Finding the share of Si replaced by Ge that gives Si4PbC5 (R3m) a target lattice parameter a

For Si4PbC5 (R3m), the share of Si replaced by Ge is varied until the lattice parameter a reaches 3.27 Å within 0.01 Å. Each run is a GFN1-xTB calculation in tblite 0.8.0. Results are available for 0, 25, 50, 75 and 100 %, and nowhere in between.

The first run, at 0 %, gives 3.25 Å. With the first run at an extreme setting and a result below the target, there is no room to go further out. The search continues with 50 % and obtains 3.29 Å. By a linear estimate from the last two runs, the target lies at about 25 %. Running at 25 %, the nearest available setting, gives 3.27 Å. This meets the target: at 25 % the value is 3.27 Å, close enough to 3.27 Å, after three runs in all.

Each run mentioned so far is given below, in order of execution.

\begin{tabular}{lr}
\hline
share replaced (\%) & a (Å) \\
\hline
0 & 3.25 \\
50 & 3.29 \\
25 & 3.27 \\
\hline
\end{tabular}